We seek the pressure that brings the mean nearest-neighbour distance of In4Ni7Au (P-6m2) to 2.54 Å. The tolerance is 0.01 Å. Calculations use MACE-MPA-0 in MACE. Calculations are available only at 0, 4, 8, 12 and 16 GPa.

At 0 GPa, the result is 2.56 Å.

The value so far is too high. Since pressure usually brings the atoms closer together, the next run uses 4 GPa. It gives 2.54 Å.

It matches the target of 2.54 Å within the tolerance. No further runs are needed.